The task is to pick from 12 films with (11-20) faces one whose electron affinity is 3.81 eV, to within 0.08 eV. I run PBE calculations in SIESTA 5.4.2 for one candidate after another. Before these calculations, I relaxed the crystal structures with PBEsol.

The table below shows the band gap for every candidate, taken from earlier calculations.

```
candidate,crystal structure,film,band gap (eV)
Be3HgSe2S2(11-20),R3m,9.1 Å,1.4
CdAs2O6(11-20),P-31m,9.8 Å,1.5
LaYO3(11-20),P-3m1,3.8 Å,3.2
Al3In2As3P2(11-20),R3m,8.1 Å,1.3
InBP2(11-20),R3m,3.6 Å,1.2
Si3Ge(11-20),R3m,"7.8 Å, H-capped",1.2
GaIn4Sb3As2(11-20),R3m,8.9 Å,0.9
In3SbAsP(11-20),P3m1,6.5 Å,0.4
MgScGaO4(11-20),R3m,4.9 Å,3.2
SnGeSiC(11-20),R3m,3.7 Å,0.8
Si2Sn(11-20),P3m1,"4.1 Å, H-capped",2.1
MgHgTeSe(11-20),R3m,4.4 Å,2.2
```

In earlier results for films with (11-20) faces, the electron affinity is mostly smaller when the band gap is larger. This tells me which candidate to try. First I calculate InBP2(11-20): 4.06 eV. To bring the value down I need a larger band gap, so I calculate Be3HgSe2S2(11-20) (1.4 eV) and find 3.78 eV. This crystal meets the requirement, and the search ends.